We want to find the share of O replaced by Cl at which the lattice parameter a of SiGe2SnO8 (C2/m) comes to 9.12 Å, to within 0.05 Å, and use r2SCAN calculations in VASP 6.6.1 for this purpose. The calculations can only be run at the following settings: 0, 4.17, 6.25 and 12.5 %.

The search begins at 0 %, where the value is 8.78 Å.

Since the first run, made at the end of the range, gave a value that was too low, every setting that could raise it lies on the same side. We take 6.25 % next and find 9.41 Å.

A straight line through the last two runs reaches the target at about 3.4 %. The nearest setting available is 4.17 %, which gives 9.10 Å.

The result therefore meets the target of 9.12 Å within the tolerance, and we end the search.